Calculations with PBE+D3(BJ) in Quantum ESPRESSO 7.5 determine the biaxial strain in the (0001) plane at which the density of SiPbP2 (R3m) comes to 4.731 g/cm³, within 0.010 g/cm³. Settings other than -1.6, -0.8, 0, +0.8 and +1.6 % are not available.

First run: 0 %, with 4.861 g/cm³.

Because stretching a crystal usually lowers its density, a value that is too high calls for a move to +1.6 %. That setting gives 4.729 g/cm³.

This meets the target within the tolerance, and no further runs are needed.

Interpolated between runs, 4.731 g/cm³ corresponds to about +1.576 %.